Target: volume per atom of Mn2TeSe (P-6m2) equal to 21.087 Å³ (tolerance 0.040 Å³). Varied: biaxial strain in the (0001) plane. Method: PBE, VASP. The permitted settings are -1.6, -0.8, 0, +0.8 and +1.6 %. No other values can be requested.

The first run, at 0 %, gives 21.278 Å³. -1.6 % is chosen next. The value so far is too high, and stretching a crystal usually gives it more volume. The run with -1.6 % gives 20.848 Å³. A straight line through the last two runs reaches the target at about -0.71 %. The nearest available setting is -0.8 %, which gives 21.063 Å³. That lies within the tolerance, so no further runs are made.